### Matching a required formation energy among crystals that contain lanthanum

The search is for a crystal among 12 crystals that contain lanthanum whose formation energy is -2.0284 eV/atom, within 0.1000 eV/atom. Candidates are calculated one at a time with PBE in VASP.

Earlier calculations give the mean nearest-neighbour distance of each candidate, as listed below.

```
candidate,structure,mean nearest-neighbour distance (Å)
LaYNi2S6,P4/mmm,2.4248
La2Si3N4O3,P-42_1m,1.8273
LaFeS3,R3m,2.3958
NaLaTi2S6,Amm2,2.4275
La2HgSnO6,R-3,2.1800
La2LuYO6,P3m1,2.3371
KLaIrO4,I4mm,2.1314
Sr2LaTaN4,C2/m,2.3041
La3ScO6,Amm2,2.2576
LaAl7Au3,R-3c,2.6742
LaSc2AlO6,P3m1,2.1513
NaLaZrHfO6,F-43m,2.2277
```

Since earlier results for crystals that contain lanthanum mostly pair a larger mean nearest-neighbour distance with a higher formation energy, the candidates are chosen accordingly. First, LaAl7Au3 is calculated. Its formation energy comes out as -0.5393 eV/atom. This is too high, so a crystal with a smaller mean nearest-neighbour distance comes next: LaFeS3, with a mean nearest-neighbour distance of 2.3958 Å. It gives -1.0538 eV/atom. A linear estimate from the last two results places the target near a mean nearest-neighbour distance of 1.8684 Å. The closest remaining candidate is La2Si3N4O3, at 1.8273 Å, which yields -2.0966 eV/atom. With this result the search is complete after three runs, and this crystal is the one sought.